## A crystal of specified minimum direct gap from crystals of three elements

Target: a minimum direct gap of 2.33 eV within 0.30 eV, among 9 crystals of three elements. Each candidate is calculated in turn with r2SCAN+rVV10 in the unnamed code. The table lists the formation energy of each candidate, as obtained in earlier calculations.

```
candidate  structure  formation energy (eV/atom)
AlB2N3         P-6m2                      −0.644
GaIn6As7          R3                      −0.367
SiGe2C3         P3m1                       0.095
ScIn3C3     P6_3/mmc                       0.383
LuPO4       I4_1/amd                      −3.324
YPO4        I4_1/amd                      −3.362
MgSn3O4         Amm2                      −1.693
ScPO4       I4_1/amd                      −3.231
ScGa3C3     P6_3/mmc                      −0.067
```

In earlier results for crystals of three elements, the minimum direct gap is mostly smaller where the formation energy is higher. Candidates are chosen accordingly. Starting with YPO4 gives 6.82 eV. Too high. Next is AlB2N3, whose formation energy is higher at −0.644 eV/atom, giving 0.29 eV. The last two results, joined by a straight line, reach the target at a formation energy of about −1.493 eV/atom. Of the remaining crystals, MgSn3O4 with −1.693 eV/atom is closest. It gives 2.50 eV. The value falls inside the tolerance, so the search stops with this crystal.